Which of 11 crystals of three elements has a volume per atom of 21.266 Å³, within 0.700 Å³? The volume per atom is calculated for one candidate at a time with r2SCAN+D3(BJ)-ATM in the unnamed code. The following table gives the known mean atomic mass of every candidate.

```
candidate	mean atomic mass (u)
V2Pd3S8 (P-3m1)	52
Ag4SO (P-43m)	80
Ga3SbAs2 (I-4m2)	80
AlCuO2 (P6_3/mmc)	31
SnTeS (P4_2mc)	93
In2SeS (P3m1)	85
CuAsCl4 (C2/m)	47
WSiC2 (P3m1)	59
Zn3CdO4 (P3m1)	47
W4Te3Se5 (Pm)	126
NbSi2Bi (P6_3mc)	90
```

For crystals of three elements, previous results link a higher mean atomic mass to a larger volume per atom in most cases, which informs the next choice.

Starting with Zn3CdO4 gives a volume per atom of 12.722 Å³. Too low. The next choice is Ag4SO, whose mean atomic mass is higher at 80 u. It yields 21.293 Å³. It matches the target of 21.266 Å³. Search complete after two runs.